### Target electron affinity of MgTe (wurtzite): scan over thickness of a film with (10-10) faces

The task was to find the thickness of a film with (10-10) faces at which the electron affinity of MgTe (wurtzite) reached 2.96 eV, within 0.02 eV. This was answered with calculations using PBE in ABINIT. Calculations were possible only at 4, 8, 12 and 16 Å, so the search was restricted to these settings.

At 16 Å, the first calculation gave 3.42 eV. The opening run sat at one end of the range of settings, and its result was too high. That left settings on one side only, and the run at 12 Å that followed gave 3.38 eV. That moved toward the target without reaching it, and we continued to 8 Å, which gave 3.34 eV. The result improved but still missed the target, so the search moved further, to 4 Å, giving 2.96 eV. That result was close enough to 2.96 eV, so the search stopped after four runs.